## Tuning the in-plane stress of In2Ge2O7 (Fd-3m) through the biaxial strain in the (110) plane

Sought is the biaxial strain in the (110) plane at which In2Ge2O7 (Fd-3m) has an in-plane stress of -1.97 GPa (within 0.40 GPa). Calculations with r2SCAN in the unnamed code are used for this. Runs can be performed at the following settings only: -1, -0.5, +0.5 and +1 %.

A first run at +0.5 % gives 1.76 GPa.
Because more stretching needs more tensile stress, a value that is too high indicates on which side the next setting should lie. The setting -0.5 % was taken and yielded -1.84 GPa.
With this, the target of -1.97 GPa is met within the tolerance, and the search is ended.